**Finding the pressure for a target density in Zn2GeSbP (P4mm)**

The task is to find the pressure that gives Zn2GeSbP (P4mm) a density of 5.570 g/cm³. The result may differ from the target by 0.030 g/cm³. Each run uses PBE in Quantum ESPRESSO. The available settings are limited to 0, 1.5, 3 and 6 GPa.

We begin with a run at 0 GPa. This gives 5.259 g/cm³.

At this point the value is too low. The relevant fact is that pressure raises the density. This points to 1.5 GPa as the next setting. The run gives 5.420 g/cm³.

A straight line through the last two runs reaches the target at about 2.9 GPa. The nearest available setting is 3 GPa. It gives 5.571 g/cm³.

This is within the tolerance of the target. The search stops here.